Finding the biaxial strain in the (010) plane that gives PdPtSi2 (Pmn2_1) a wanted density

For PdPtSi2 (Pmn2_1), we look for the biaxial strain in the (010) plane that brings the density to 9.965 g/cm³, within 0.020 g/cm³. Each setting is calculated with LDA, using VASP. Only the following settings can be run: -1, 0, +1 and +2 %.

Run 1 is at 0 %. It gives 10.206 g/cm³.

Current value: too high. Because stretching a crystal usually lowers its density, the search moves toward +2 %. Result: 9.969 g/cm³.

That is close enough to the target 9.965 g/cm³, and the search ends after two runs.